### Candidates among crystals of three elements with a prescribed density of states near the Fermi level

Which of 10 crystals of three elements has a density of states near the Fermi level of 0.324 states/eV per atom, within 0.020 states/eV per atom? Candidates were calculated one after another with r2SCAN in VASP. For the geometries, we relied on an earlier relaxation with PBEsol.

The mean atomic mass of each candidate is already known and listed below.

```
candidate,structure,mean atomic mass (u)
MnFePd6,Fm-3m,93.7
Ta2Nb3C5,P-6m2,70.1
Co2NiSi6,I4/mmm,38.3
Zr3Mo2N5,R-3m,53.6
GaNi3N,Pm-3m,52.0
TiNbC2,R-3m,41.2
LiAl2Rh,Heusler,41.0
Zr2SeN,R-3m,68.9
TiMoN,I4_1md,52.6
ZnCuAs,half-Heusler,67.9
```

For crystals of three elements, earlier results indicate that the density of states near the Fermi level is mostly higher where the mean atomic mass is higher. This served as a guide in the search.

With MnFePd6 as the first candidate, the density of states near the Fermi level is 0.622 states/eV per atom.

Next, Ta2Nb3C5 was chosen for its lower mean atomic mass of 70.1 u, since the previous value was too high. It yields 0.751 states/eV per atom.

For Ta2Nb3C5, the value departs from the target despite the rule of thumb, showing that the mean atomic mass is not all that matters. We proceeded with the search. Being too high, the value calls for a lower mean atomic mass. For Co2NiSi6, with 38.3 u, the result is 0.223 states/eV per atom.

Assuming a linear relation between the last two points, the target corresponds to a mean atomic mass of roughly 44.4 u. Among the candidates left, TiNbC2 is closest at 41.2 u, and it yields 0.299 states/eV per atom.

The result falls short of the target. Moving to a higher mean atomic mass, we calculated GaNi3N (52.0 u) and obtained 0.319 states/eV per atom.

This crystal is therefore the one sought, and the search ended after five runs.